## Screening crystals of space group P3m1 that contain nitrogen for a desired elastic constant C12

Among 10 crystals of space group P3m1 that contain nitrogen, a crystal is sought whose elastic constant C12 is 144.15 GPa, within 3.00 GPa. Each candidate is calculated in turn with PET-OMat-S, using UPET. Values of volume per atom from prior calculations are available for all candidates:

```
candidate	volume per atom (Å³)
ZrCrMo4N6	10.19
Zr2TiMoN4	11.21
VCrMo4N6	9.57
ZrHfMo4N6	10.73
Ga2InN3	13.17
Al2B2P3N	13.59
TiVCrN3	9.02
Hf3W3CN5	11.06
YScGaN3	11.99
Hf8Al2C3N3	14.23
```

Previous calculations on crystals of space group P3m1 that contain nitrogen show a tendency for the elastic constant C12 to be lower when the volume per atom is larger, and this informs the selection.

1. First, Al2B2P3N is calculated, giving 45.52 GPa.
2. The value lies below the target. The next candidate has a smaller volume per atom: ZrCrMo4N6, at 10.19 Å³, which gives 156.68 GPa.
3. The last two results, joined by a straight line, point to a volume per atom near 10.57 Å³. The closest remaining candidate, ZrHfMo4N6 (10.73 Å³), gives 144.20 GPa.

This crystal fulfils the requirement. No further candidates are examined.